Our aim was to locate the strain along [110] under uniaxial stress at which SrTiO3 (cubic perovskite) has a transverse strain of -0.270 %, allowing a deviation of 0.060 %, and we did this through a series of PBEsol calculations in VASP. Our runs are restricted to -2.4, -1.2, +1.2 and +2.4 %, which means any answer must come from among these points.

A first run at -1.2 % yielded 0.301 %.

Since a crystal that is stretched in one direction usually shrinks across it, and the value found so far was too high, the search shifted to +2.4 %, where the result was -0.546 %.

From a linear estimate based on the last two runs we expected the target at about +1.2 %, so we ran at +1.2 %, the closest setting available, and obtained -0.280 %.

The result matches the target of -0.270 % within the tolerance, and with three runs made the search was finished.

The runs discussed in this report are summarised below, arranged in the order in which they were performed.

```
strain (%)  transverse strain (%)
-1.2                        0.301
2.4                        -0.546
1.2                        -0.280
```